The target is a volume per atom of 10.6 Å³ for Co2Ge (P6_3/mmc). A deviation of up to 0.1 Å³ is acceptable. We change the pressure and calculate with PET-MAD-S 1.6 in UPET 0.3.1. Only the following settings can be chosen for a run: 0, 5, 10 and 20 GPa.

We begin at 0 GPa. The first run gives 11.1 Å³. The current value is too high. Here the physics helps, since pressure lowers the volume per atom. The next setting is therefore 5 GPa. It gives 10.9 Å³. Let us use a straight line through the last two results. It suggests about 12.5 GPa. The closest setting we can run is 10 GPa. The result there is 10.6 Å³. This result is within the tolerance. No more runs are needed.